At which pressure does Be (hcp) attain a volume per atom of 7.810 Å³, within 0.030 Å³? r2SCAN calculations in the unnamed plane-wave code address this. Runs are available at 0, 2.5, 5 and 10 GPa and at no intermediate values.

A first calculation at 0 GPa returns 7.902 Å³. Because pressure lowers the volume per atom, a result that is too high points to 2.5 GPa as the next setting. This run gives 7.749 Å³. Although the target of 7.810 Å³ falls between the results for 0 GPa and 2.5 GPa, neither neighbouring setting is within the tolerance. The nearest result, 7.749 Å³, comes from 2.5 GPa. Interpolating linearly gives an estimate of about 1.5 GPa.